### Searching crystals of three elements for a target density

Among 13 crystals of three elements, I want one whose density is 3.3 g/cm³, within 0.5 g/cm³. I run PBEsol in VASP, one candidate after another.

I already have the mean atomic mass for each candidate. It is listed here:

| candidate | structure | mean atomic mass (u) |
|---|---|---|
| Si3Ge3P8 | Pm | 39.28 |
| Lu2HgS4 | spinel | 96.97 |
| Na2Hf3Cl8 | R3m | 66.54 |
| Ag2PtIr | P4/mmm | 150.76 |
| K2HgO2 | I4/mmm | 62.16 |
| KNa3F4 | Pm-3m | 23.01 |
| CoNiPt2 | Pmmm | 126.95 |
| Cs3CuO | P6_3/mmc | 95.66 |
| GaInN2 | P-6m2 | 53.14 |
| Si4Ge3C | Pm | 42.78 |
| PbTiO3 | I4/mcm | 60.61 |
| Cd4Bi2O | I4/mmm | 126.23 |
| AgAuTe4 | P2/c | 135.87 |

Among crystals of three elements, a higher mean atomic mass has mostly gone with a higher density in earlier results. This guides my choice.

Starting with Lu2HgS4: 6.8 g/cm³. That is above the target. Next is K2HgO2, with a lower mean atomic mass of 62.16 u. Result: 4.9 g/cm³. A linear estimate gives a mean atomic mass of about 32.85 u. Among the remaining candidates, Si3Ge3P8 is closest with 39.28 u. It gives 3.1 g/cm³. So this is the one, and I stop here.